# Selecting the share of Ti replaced by Zr for a given mean nearest-neighbour distance in TiB2 (P6/mmm)

At which share of Ti replaced by Zr does the mean nearest-neighbour distance of TiB2 (P6/mmm) come to 1.9955 Å, within a tolerance of 0.0060 Å? Calculations with PBEsol, carried out in VASP, are used to answer this. Runs were possible at 0, 33.3, 66.7 and 100 % only, and the discussion below is confined to these settings.

As a starting point, the calculation at 0 % gives 1.9491 Å.

An extreme setting was chosen for the first run, and the result falls short of the target. Consequently the search is confined to one side of the range. The next run, at 33.3 %, returns 1.9788 Å.

From the last two runs, a linear estimate gives about 52 %. Of the available settings, 66.7 % lies closest, and it yields 2.0081 Å.

The results for the adjacent settings 33.3 % and 66.7 % bracket the target of 1.9955 Å, and no setting lies between them. Since neither result is within the tolerance, the search concludes without success. The best available setting is 66.7 %, which gives 2.0081 Å, while linear interpolation places the target at about 52 %.